Search over biaxial strain in the (001) plane for Ta2O5 (Pmm2). Target minimum direct gap: 2.624 eV within 0.020 eV. Each run is a PW91 calculation in SIESTA 5.4.2. Relaxation of the structures preceded these runs and used PBEsol. The available settings are 0, +1.2, +2.4 and +3.6 %. No others can be run.

The search starts at +1.2 %, which gives 2.538 eV.

The value lies below the target. A second run at +3.6 % should show the direction. It gives 2.244 eV.

Drawing a straight line through the two latest runs points to about +0.5 %. So the next run is at 0 %, which gives 2.624 eV.

The value is within the tolerance. The target was 2.624 eV. Runs made: three runs.